Question: at which share of Cd replaced by Mg does the transverse speed of sound of CdTe (wurtzite) reach 1.496 km/s, within 0.010 km/s? Calculations with PET-OMAD-S in UPET 0.3.1 are used to find out. Calculations are limited to 0, 25, 50, 75 and 100 %.

Run 1, at 100 %, yields 1.740 km/s. With the first run at the end of the range and the result too high, the search can only go one way. 50 % comes next and gives 1.573 km/s. Drawing a straight line through the two latest results points to roughly 27 %. At 25 %, the nearest setting, the value is 1.524 km/s. On a linear estimate the target lies at about 11 %. The closest setting that can be run is 0 %: 1.496 km/s. That is within the tolerance of the target, so the search stops here.